The aim is to find the pressure at which the density of Na3CuI4 (R-3m) equals 4.330 g/cm³ to within 0.020 g/cm³. Calculations were performed with PBE in VASP. Calculations are available only at 0, 0.5, 1, 1.5 and 2 GPa.

The first run, at 0 GPa, gives 4.225 g/cm³. Because pressure raises the density and the present value is too low, setting 1 GPa was taken next. It gave 4.415 g/cm³. A linear estimate based on the last two runs gives about 0.55 GPa. Of the available settings, 0.5 GPa is closest. It yields 4.326 g/cm³. The run at 0.5 GPa gives 4.326 g/cm³, which meets the target of 4.330 g/cm³. The search required three runs.

Table of all runs, in order of execution:

```
pressure (GPa)  density (g/cm³)
0                         4.225
1                         4.415
0.5                       4.326
```